Calculations with MACE-MPA-0 in MACE are used to find out which pressure brings the lattice parameter a of TiSnPb2O6 (Pmm2) to 4.0216 Å, to within 0.0030 Å. Calculations can only be carried out at the following settings: 0, 2, 4, 6 and 8 GPa.

A first run is made at 0 GPa, and it gives 4.0436 Å. Because pressure usually shortens the lattice parameters, and the value at this point is too high, it makes sense to move to 2 GPa. This run gave 4.0328 Å.

From the last two runs, a straight line would reach the target near 4.1 GPa. Since the nearest available setting is 4 GPa, the next run uses it and gives 4.0199 Å. With this value inside the tolerance, the search is finished.